How I found the share of Si replaced by Ge for a chosen lattice parameter b in Si5SnC6 (Cm)

To find the share of Si replaced by Ge that brings the lattice parameter b of Si5SnC6 (Cm) to 3.1625 Å (within 0.0060 Å), I ran a series of r2SCAN calculations in VASP 6.6.1. I can only run the calculations at 0, 20, 60, 80 and 100 %, so the answer has to come from one of those settings.

I started at 80 % and got 3.2640 Å. This is above the target, but one run isn't enough to know where to go, so the second run was at 100 %, giving 3.2887 Å. That moves the value the wrong way, so I went to 20 % instead. The result is 3.1855 Å. From a linear estimate on the last two runs, the target should be at about 2 %. I went with 0 %, the nearest option, and it gives 3.1589 Å. This one is on target: 0 % gives 3.1589 Å. In total I needed four runs.